Using MACE-MPA-0 in MACE 0.3.16, we searched for the biaxial strain in the (001) plane that brings the volume per atom of AlInO3 (Cm) to 11.57 Å³, with a tolerance of 0.03 Å³. Our runs are restricted to -3, -2, -1 and 0 %, which means any answer must come from among these points.

We began at -2 % and obtained 11.37 Å³. The value obtained so far was too low, and since stretching a crystal usually gives it more volume, the search moved to 0 %, which gave 11.79 Å³.

Following a straight line through the previous two results, we expected to meet the target at about -1.0 %. The closest available setting, -1 %, gave 11.58 Å³. The result matches the target of 11.57 Å³ within the tolerance, and with three runs made the search was finished.